The question is at which strain along [010] under uniaxial stress the volume per atom of CdSn2O3 (C2/m) reaches 18.824 Å³, within 0.030 Å³. I approached it with PBE calculations in the unnamed code. No settings other than -2.4, -1.2, 0, +1.2 and +2.4 % can be used for the runs.

At 0 %, the calculation gives 18.668 Å³.

At this point the result is too low. It is known that stretching a crystal usually gives it more volume, so the search moves to +2.4 %. This gives 18.945 Å³.

Drawing a straight line through the two most recent points puts the target near +1.4 %, so the next run is at +1.2 %, the closest setting available, and it yields 18.806 Å³.

This lies within the tolerance, so the search ends here.